Mean nearest-neighbour distance of Sr2NbRuO6 (C2/m) as a function of biaxial strain in the (001) plane

At what biaxial strain in the (001) plane does Sr2NbRuO6 (C2/m) have a mean nearest-neighbour distance of 2.1320 Å, within 0.0007 Å? Calculations with MACE-MPA-0 in MACE 0.3.16 answer this. Calculations are available only at the following settings: -1.6, -0.8, 0, +0.8 and +1.6 %.

The first run, at 0 %, gives 2.1284 Å. At this point the value is too low. From physics, stretching a crystal usually moves its atoms apart, so +1.6 % comes next, with a result of 2.1353 Å.

Drawing a straight line through the two latest results puts the target near +0.83 %. At +0.8 %, the nearest setting, the result is 2.1317 Å. The search is complete after three runs, since the result lies within the tolerance.